Which pressure gives Na (bcc) a product of resistivity and mean free path of 10.30 ×10⁻¹⁶ Ω m², within 0.20 ×10⁻¹⁶ Ω m², is the question here, and calculations with PBEsol in the unnamed code settle it. Only the settings 0, 2, 4 and 8 GPa enter the calculations, so the answer must come from among them.

Starting at 0 GPa, we find 14.01 ×10⁻¹⁶ Ω m². With the first run at the edge of the range and its value too high, every remaining candidate lies on one side. The search turns to 4 GPa and obtains 11.40 ×10⁻¹⁶ Ω m².

The direction is right, but the step falls short. At 8 GPa, further along, we obtain 10.38 ×10⁻¹⁶ Ω m². This meets the target of 10.30 ×10⁻¹⁶ Ω m² within the tolerance, so no further runs are needed.